This section finds the strain along [111] under uniaxial stress at which AlIn3P4 (P-43m) has a band gap of 2.384 eV, within 0.010 eV. The runs use MGGAC in VASP 6.6.1. The structures used here come from an earlier relaxation with r2SCAN. The calculations cover only the settings -3, -2, -1 and 0 %.

Starting at -1 %, the value is 2.326 eV. The value is too low. The direction is not yet known. A second run at -2 % gives 2.239 eV. A straight line through the last two points crosses the target at about -0.3 %. The run at 0 %, the nearest setting, gives 2.389 eV. The result is close enough to the target. The search took three runs.